Which biaxial strain in the (001) plane gives Zn2SeS (P-4m2) a minimum direct gap of 1.525 eV, within 0.007 eV? To find out, we calculate the minimum direct gap with PBEsol in ABINIT at several settings. Only the settings 0, +1, +2 and +3 % are open to calculation, and no values in between can be tried.

The first run, at 0 %, gives 1.544 eV. Starting at an end of the range gave a value that was too high. That leaves a single direction to search in, and the next choice is +2 %. It yields 1.447 eV. With the target between the values at 0 % and +2 %, the next setting is +1 %. There we find 1.527 eV. The search is finished, since this value is close enough to 1.525 eV. It took three runs. For exactly 1.525 eV, interpolation between the runs suggests a setting of about +1.03 %.